## Reaching a target lattice parameter a in Sr2TiSnO6 (P4/mmm) by adjusting the pressure

This section asks what pressure brings the lattice parameter a of Sr2TiSnO6 (P4/mmm) to 5.618 Å. A tolerance of 0.009 Å applies, and the calculations use rigid-ion Morse in LAMMPS 22 Jul 2025. Runs can be carried out at 0, 4, 8 and 16 GPa, and at no other setting.

At 0 GPa, the first calculation gives 5.634 Å. So far the value is too high. The relevant fact is that pressure usually shortens the lattice parameters. Accordingly, 4 GPa is tried next. Its result is 5.591 Å. Between 0 GPa and 4 GPa there is no further setting to try. The target of 5.618 Å lies between their results, yet both miss the tolerance. The nearer result, 5.634 Å, belongs to 0 GPa. A linear estimate puts the crossing at about 1.5 GPa.